Finding the biaxial strain in the (0001) plane that gives Sc2GaInO6 (P-3m1) its wanted strain normal to the plane

For Sc2GaInO6 (P-3m1), we search for the biaxial strain in the (0001) plane that yields a strain normal to the plane of -1.029 % within 0.100 %, running PBEsol calculations in Quantum ESPRESSO 7.5. Only the settings -1.6, -0.8, +0.8 and +1.6 % enter the calculations, so the answer must come from among them.

A first run at -1.6 % returns 0.991 %. The current result is too high, and a crystal that is stretched in a plane usually gets thinner across it. The next run therefore uses -0.8 % and yields 0.498 %. The two most recent runs define a straight line that meets the target at about +1.68 %. The run at +1.6 %, the nearest available setting, gives -1.079 %. The search ends at +1.6 %, where -1.079 % meets the target after three runs.